### A search over strain along [001] under uniaxial stress for a chosen mean nearest-neighbour distance of TaAl3 (I4/mmm)

Calculations with vdW-DF-C09 in SIESTA 5.4.2 were used to determine at which strain along [001] under uniaxial stress the mean nearest-neighbour distance of TaAl3 (I4/mmm) came to 2.724 Å, within 0.001 Å. The calculations were restricted to the settings -2, -1, 0, +1 and +2 %, and no other values were accessible.

The first run, at 0 %, gave 2.719 Å. Too low a value had been obtained, and with only one run the direction was unclear. At -2 %, the second run gave 2.729 Å.

A straight line through the last two runs reached the target at about -1.0 %. The nearest available setting was -1 %, which gave 2.724 Å. The result lay within the tolerance of the target, so the search for 2.724 Å was complete after three runs.